# Screening of crystals that contain germanium for a target volume per atom

Calculations with PET-OMat-S in UPET were run one candidate at a time to find which of 14 crystals that contain germanium gives a volume per atom of 14.682 Å³ within 0.600 Å³. The mean atomic mass of each candidate was already known and is listed below.

| candidate | mean atomic mass (u) |
|---|---|
| CaRu2GeO6 (Fm-3m) | 41.1 |
| TiSiGe (C2/m) | 49.5 |
| Ba2SiGe3 (C222_1) | 86.8 |
| Sr2Al2GaGe (Pmm2) | 61.9 |
| TiWGe (P-62m) | 101.4 |
| K2Hg3Ge2Te8 (C2) | 123.1 |
| ZrTiSiGe (P2_1/m) | 60.0 |
| Ti3TaSi6Ge2 (C2) | 53.2 |
| CoNi2Ge6 (I4/mmm) | 68.0 |
| Mo6SiGe (F4_132) | 84.6 |
| ZrHfGe2O8 (P422) | 45.2 |
| Co3Mo3SiGe2 (P-6) | 70.9 |
| CeCo2Ge2 (I4/mmm) | 80.6 |
| Si2Ge3Sn2C (R3m) | 65.4 |

For crystals that contain germanium, earlier results indicated that the volume per atom was mostly larger where the mean atomic mass was higher. The search made use of this.

The search started with ZrHfGe2O8, which gave 10.502 Å³. The value was below the target. ZrTiSiGe followed, with a higher mean atomic mass of 60.0 u, and yielded 16.991 Å³. Drawing a straight line through the last two points gave a mean atomic mass of about 54.7 u. Ti3TaSi6Ge2, with 53.2 u, was nearest among those left and yielded 14.764 Å³. The result met the target of 14.682 Å³ within the tolerance, so this was the crystal being sought.